### Share of Te replaced by Se needed to reach a target lattice parameter a for Bi3SbTe4S2 (Cm)

Goal: find the share of Te replaced by Se at which Bi3SbTe4S2 (Cm) has a lattice parameter a of 19.997 Å within 0.020 Å, using r2SCAN+rVV10 calculations in VASP. Sampling is restricted to 0, 25, 50, 75 and 100 %, with nothing in between.

At 25 %, the first run gives 20.060 Å. One point cannot show which way lowers the value, so a second run is made at 50 %: 19.999 Å. This falls within the tolerance, so the search for 19.997 Å ends with two runs.